The volume per atom of crystals that contain aluminium and the search for a target value

Goal: a volume per atom of 11.3 Å³ ± 0.5 Å³ among 10 crystals that contain aluminium. Candidates are calculated one by one (MACE-MPA-0, MACE 0.3.16).

Candidates with their known mean atomic mass:

| candidate | structure | mean atomic mass (u) |
|---|---|---|
| Zn3AlPt3Sn | Amm2 | 115.88 |
| Sc2AlGa3P6 | P31m | 42.66 |
| Nb3Al3C4 | P3m1 | 40.77 |
| TiAlW2 | Heusler | 110.63 |
| Zn2Al2GaInO8 | Pm | 35.52 |
| AlCoCu2 | P4/mmm | 53.25 |
| Sc4AlInN6 | Pm | 33.81 |
| Al3Ga4InO12 | R3 | 33.33 |
| TiAl2Ru3 | P-3m1 | 67.51 |
| Al3InAsP3 | Amm2 | 45.45 |

In earlier results for crystals that contain aluminium, mean atomic masses and volumes per atom mostly rise together, a higher mean atomic mass going with a larger volume per atom. This guides the choice.

1. AlCoCu2 comes first and yields 12.1 Å³.
2. The result is too high. Al3InAsP3, with the lower mean atomic mass of 45.45 u, follows and gives 22.6 Å³.
3. The rule of thumb fails for Al3InAsP3: its result is further from the target. Mean atomic mass does not settle it, so the search continues. To come down, the search turns to a lower mean atomic mass: Sc4AlInN6 (mean atomic mass 33.81 u) yields 11.2 Å³.

This matches 11.3 Å³ within the tolerance, so this crystal is the one looked for.